# Which of the crystals that contain lutetium has the wanted volume per atom

The question: which of 17 crystals that contain lutetium has a volume per atom of 10.87 Å³, within 0.70 Å³? The volume per atom is calculated with PET-MAD-S 1.6 in UPET, for one candidate at a time.

We start from the mean atomic mass, which is known for all candidates:

| candidate | structure | mean atomic mass (u) |
|---|---|---|
| LuF3 | P-3m1 | 58 |
| LuGaO3 | P6_3/mmc | 59 |
| LuB6 | Pm-3m | 34 |
| BaLu2Ti | P-6m2 | 134 |
| LuCuHgAs2 | P3m1 | 118 |
| LuYO3 | P3m1 | 62 |
| LuNi2Si2 | I4/mmm | 70 |
| LuAuSn | half-Heusler | 164 |
| LiLu4AlSe8 | F-43m | 98 |
| Lu2ScTl9 | P-3m1 | 186 |
| LuGaN2 | R-3m | 68 |
| Lu2GaInSe6 | P-3m1 | 101 |
| LuAlO3 | P6_3/mmc | 50 |
| LuAuPF | R3m | 105 |
| LuScP2 | P4/mmm | 70 |
| LuTaO4 | P2/c | 70 |
| LuYCl5F | I4mm | 58 |

Earlier results for crystals that contain lutetium show a pattern. Those with a higher mean atomic mass mostly have a larger volume per atom. This guides our choice.

First up is BaLu2Ti, with a result of 28.99 Å³. A lower mean atomic mass should bring the value down. So we try LuB6, at 34 u. The result is 9.54 Å³. Drawing a straight line through the last two results suggests a mean atomic mass of about 41 u. Next is LuAlO3, which comes nearest with 50 u. It returns 11.22 Å³. That is the crystal we wanted. It took three runs.